The goal is an effective hole mass of 0.71 mₑ, within 0.02 mₑ. The candidates are 10 crystals that contain sulfur. We calculate them one after the other with PBEsol, using GPAW 26.7.0. Structure relaxation was a separate step. It used another method, PBE.

Earlier calculations give the band gap of each candidate. The table lists them.

```json
[
  {"candidate": "ZrHfTi2S8", "structure": "P1", "band gap (eV)": 0.490},
  {"candidate": "Zn3Be3Se2S4", "structure": "Cm", "band gap (eV)": 2.710},
  {"candidate": "Mg6TeSe2S3", "structure": "P3m1", "band gap (eV)": 1.264},
  {"candidate": "Cd6TeSe2S3", "structure": "P31m", "band gap (eV)": 0.388},
  {"candidate": "TlReS4", "structure": "I4_1/amd", "band gap (eV)": 0.748},
  {"candidate": "ScSbTeS2", "structure": "Imm2", "band gap (eV)": 0.538},
  {"candidate": "Zn2Cd2SeS3", "structure": "Pm", "band gap (eV)": 0.746},
  {"candidate": "ZnCd5SeS5", "structure": "P3m1", "band gap (eV)": 0.598},
  {"candidate": "Cu2HgSiS4", "structure": "I-4", "band gap (eV)": 0.530},
  {"candidate": "LiNbS3", "structure": "R3c", "band gap (eV)": 0.794}
]
```

We use a trend from earlier results. In crystals that contain sulfur, a larger band gap usually comes with a larger effective hole mass. The search begins with TlReS4, which gives 0.77 mₑ. The result is too high. Next comes a crystal with a smaller band gap. We take ScSbTeS2 (0.538 eV) and get 0.72 mₑ. So this crystal is the one we wanted. We stop.